We search 10 crystals that contain iron for a net spin moment per atom of 1.828 μB, within 0.050 μB, calculating one candidate at a time with PBE in SIESTA 5.4.2. A relaxation with PBEsol preceded these calculations and fixed the structures. Previous calculations supply the following values of density of states near the Fermi level:

```json
[
  {"candidate": "Fe3CoNi2", "structure": "P3m1", "DOS within 0.2 eV of the Fermi level (states/eV per atom)": 0.813},
  {"candidate": "VFeSb2O6", "structure": "R3", "DOS within 0.2 eV of the Fermi level (states/eV per atom)": 0.762},
  {"candidate": "MnFe2Ni3", "structure": "P2/m", "DOS within 0.2 eV of the Fermi level (states/eV per atom)": 0.894},
  {"candidate": "FeCo2Ni", "structure": "P-6m2", "DOS within 0.2 eV of the Fermi level (states/eV per atom)": 1.048},
  {"candidate": "Ba2MnFeO6", "structure": "P4/mmm", "DOS within 0.2 eV of the Fermi level (states/eV per atom)": 0.280},
  {"candidate": "Fe2Ni3Ru3", "structure": "Pmmm", "DOS within 0.2 eV of the Fermi level (states/eV per atom)": 1.026},
  {"candidate": "Fe2Co", "structure": "I4/mmm", "DOS within 0.2 eV of the Fermi level (states/eV per atom)": 1.507},
  {"candidate": "Fe2Co3Ni3", "structure": "Pmmm", "DOS within 0.2 eV of the Fermi level (states/eV per atom)": 0.810},
  {"candidate": "La2TiFeO6", "structure": "R-3", "DOS within 0.2 eV of the Fermi level (states/eV per atom)": 0.319},
  {"candidate": "Fe3Sn", "structure": "Fm-3m", "DOS within 0.2 eV of the Fermi level (states/eV per atom)": 0.820}
]
```

Earlier results for crystals that contain iron show that those with a higher density of states near the Fermi level mostly have a larger net spin moment per atom. This guides the choice among the candidates.

1. The calculation for VFeSb2O6, the first candidate, gives 0.556 μB.
2. Too low. The next candidate should have a higher density of states near the Fermi level, so we take Fe2Co (1.507 states/eV per atom). Its result is 1.859 μB.

The search stops here, since this crystal meets the requirement. It took two runs.